Here we search for the pressure that gives K5AuI2O2 (Pbam) a lattice parameter c of 5.41 Å, with a tolerance of 0.01 Å, by running WC calculations in SIESTA 5.4.2. Runs are available at 0, 1, 2 and 4 GPa and at no other settings.

To begin, we try 0 GPa. The result is 5.48 Å. Our current value is too high. Because pressure usually shortens the lattice parameters, the next run uses 2 GPa, and the result is 5.34 Å. From a linear estimate through the last two runs we get about 1.0 GPa, so we run at the nearest available setting, 1 GPa. It gives 5.40 Å. This lies within the tolerance, so we are done.